### Ge2N2O (Cmc2_1): finding the share of Ge replaced by Si that gives a chosen effective electron mass

At what share of Ge replaced by Si does the effective electron mass of Ge2N2O (Cmc2_1) reach 0.424 mₑ, within 0.010 mₑ? Calculations with PBEsol in CP2K answer this question. Calculations can be run only at the settings 0, 25, 50 and 75 %.

The first run, at 25 %, gives 0.365 mₑ.

This is too low. One run does not show which way to go, so a second run follows at 0 %. It gives 0.312 mₑ.

By a linear estimate, the target lies at about 53 %. The closest setting we can use is 50 %, which gives 0.420 mₑ.

With this result the target is met within the tolerance. In total the search took three runs.

All of these runs are collected in the following table. They appear in the order in which they were carried out.

```
share replaced (%)  electron mass (mₑ)
25                               0.365
0                                0.312
50                               0.420
```